# Matching a chosen volume per atom within a set of crystals of space group Pmmm that contain oxygen

The question here is which of 9 crystals of space group Pmmm that contain oxygen has a volume per atom of 8.580 Å³, within 0.200 Å³. We calculate the volume per atom one candidate at a time, with PBE in CP2K. Each candidate's mean atomic mass is available from the outset and is listed below.

| candidate | mean atomic mass (u) |
|---|---|
| HfSiGeSnO8 | 43.83 |
| ZrHf2TiO8 | 52.01 |
| Si3GeO8 | 23.74 |
| TiGeO4 | 30.75 |
| HfSi2SnO8 | 40.11 |
| BaSrZrHfO6 | 59.07 |
| BaCaZrHfO6 | 54.31 |
| BaMgZrHfO6 | 52.73 |
| W3TeO12 | 54.44 |

In earlier results for crystals of space group Pmmm that contain oxygen, the volume per atom was mostly larger where the mean atomic mass was higher. We use that to pick the next candidate. First up is HfSi2SnO8. The calculation gives a volume per atom of 10.500 Å³. The result is above the target. Next is TiGeO4, whose mean atomic mass is lower at 30.75 u, and it comes out at 10.315 Å³. That is too high, so we move to a crystal with a lower mean atomic mass: Si3GeO8, at 23.74 u. It gives 8.498 Å³. That matches 8.580 Å³ within the tolerance, so this crystal is the one, found after three runs.